The aim is to establish the strain along [100] under uniaxial stress for which the volume per atom of Ba3Ti3O8 (C2/m) lies within 0.02 Å³ of 14.36 Å³. To this end, runs at several settings were made with PBE in VASP 6.6.1. The available settings are restricted to -2, -1, 0, +1 and +2 %, and no intermediate values can be computed.

Starting at −1 %, one obtains 14.30 Å³. The value obtained so far is too low. Since stretching a crystal usually gives it more volume, the next run is made at +1 %, which gives 14.47 Å³. On a linear estimate from the preceding two runs, the target should be met near −0.3 %. The next run is at 0 %, the nearest setting available, and gives 14.39 Å³. Between the adjacent settings −1 % and 0 % the result passes the target of 14.36 Å³, yet neither falls within the tolerance. Interpolating linearly gives about −0.3 % as the point where the target would be reached. Of the two, 0 % comes closest, at 14.39 Å³.